The task is to pick, from 13 crystals of space group P3m1 that contain phosphorus, the one whose lattice parameter a is 4.34 Å within 0.04 Å. We work through the candidates one by one, using optB88-vdW in SIESTA 5.4.2.

For every candidate, the mean atomic mass is already known. The table lists it.

| candidate | mean atomic mass (u) |
|---|---|
| InBPN | 42.65 |
| AlGa2P3 | 43.23 |
| AlBPN | 20.69 |
| GaInP2 | 61.62 |
| GaInAsP | 72.61 |
| Mn2PBr | 55.19 |
| SiPbP2 | 74.31 |
| Al2GaAsP2 | 43.43 |
| AlGa2AsP2 | 50.55 |
| In2AsP | 83.88 |
| AlIn2AsP2 | 65.58 |
| In4SbP3 | 84.25 |
| In4SbAs2P | 95.23 |

Among crystals of space group P3m1 that contain phosphorus, earlier results show that the lattice parameter a is mostly larger when the mean atomic mass is higher. This guides our choice of candidate. First up is InBPN, for which we obtain 3.40 Å. To bring the value up toward the target, we try In4SbAs2P, with a higher mean atomic mass of 95.23 u. The result is 4.42 Å. A linear estimate from the last two results suggests a mean atomic mass of about 91.11 u. Among the crystals still left, In4SbP3 is nearest, at 84.25 u. Its result is 4.34 Å. We are now close enough to the target of 4.34 Å, and this crystal is the one we wanted.